The aim is to identify, from 8 crystals that contain hafnium, a crystal whose band gap equals 3.591 eV with a tolerance of 0.100 eV. Candidates are calculated one after another with PBEsol in GPAW. The crystal structures had previously been relaxed with PBE. The candidates and their known values of the mean atomic mass are given in the following table.

```
candidate                  mean atomic mass (u)
HfTa5C6 (P-3m1)                           96.28
HfPbO3 (cubic perovskite)                 86.74
HfC (P6_3mc)                              95.25
HfTaSi (Amm2)                            129.17
Zr2HfO6 (I4/mmm)                          50.77
Hf2Ti3Nb3Si8 (Pmm2)                       62.75
HfSi2GeN4O2 (P1)                          39.53
ZrHfIrP (Pm)                             123.23
```

For crystals that contain hafnium, earlier data suggest that the band gap is mostly smaller where the mean atomic mass is higher, which is used to direct the search.

HfC is calculated first and gives 0.731 eV.

With the value too low, a lower mean atomic mass is sought, and HfSi2GeN4O2 (39.53 u) is selected. It returns 3.624 eV.

This crystal therefore meets the criterion of 3.591 eV, and the search concludes after two runs.